Which of 10 films that contain aluminium reaches a work function of 4.26 eV, within 0.04 eV, is settled by calculation. With PBEsol in GPAW, the candidates are treated one at a time. We begin from the mean nearest-neighbour distance of the candidates, available from earlier calculations and listed below.

```
candidate,crystal structure,film,mean nearest-neighbour distance (Å)
Al2Cu2Sn(0001),–,"10 Å, Sn at the surface",2.52
TiTaAl4(010),Amm2,5.8 Å,2.74
Al4CuRh(100),I422,9.0 Å,2.48
Li2Al10Cd3(100),–,"7 Å, Li at the surface",2.81
AlCu3(100),Pmmn,4.2 Å,2.56
Ba3Al2Si2(100),Immm,8.5 Å,2.86
LaAl2Pd2(100),P4/nmm,6.6 Å,2.59
ZnAlGa(0001),R-3m,20.6 Å,2.56
TaAlGa2(100),I-4m2,3.8 Å,2.65
Li5Al4(10-10),P-3m1,7.7 Å,2.68
```

The choice is guided by what earlier results show for films that contain aluminium: a larger mean nearest-neighbour distance usually comes with a smaller work function.

1. Starting with LaAl2Pd2(100), we find a work function of 3.84 eV.
2. The result lies below the target. We therefore turn to a crystal with a smaller mean nearest-neighbour distance, namely Al2Cu2Sn(0001) (2.52 Å), and obtain 4.23 eV.

The result meets the target of 4.26 eV within the tolerance, and this crystal is the one sought.